### Searching among crystals of space group R3m for a chosen minimum direct gap

Among 9 crystals of space group R3m, the aim is one with a minimum direct gap of 1.41 eV, give or take 0.08 eV. The minimum direct gap is calculated with LDA in CP2K 2026.2 for one candidate after another. For every candidate, the mean nearest-neighbour distance is known from previous calculations:

```
candidate   mean nearest-neighbour distance (Å)
GeSnSeS                                  2.6917
SnC                                      2.1456
Al8AsP7                                  2.3544
AsPTe2Se                                 2.7306
Y3InSe3S3                                2.6753
Al3GaInP5                                2.3599
Al3GaInSb5                               2.6483
Zn2SeS                                   2.3288
Al3GaInAs5                               2.4501
```

Guided by earlier results for crystals of space group R3m, the search relies on the finding that those with a larger mean nearest-neighbour distance mostly show a smaller minimum direct gap.

Starting with SnC, the calculation gives 2.28 eV.

Above the target, then. Next in line is Al3GaInP5, chosen for its larger mean nearest-neighbour distance of 2.3599 Å, and it gives 1.25 eV.

A straight line through the last two results puts the target at a mean nearest-neighbour distance of about 2.3266 Å. Of the candidates left, Zn2SeS comes nearest (2.3288 Å), and it gives 1.39 eV.

That matches the target of 1.41 eV, so this crystal is the one sought.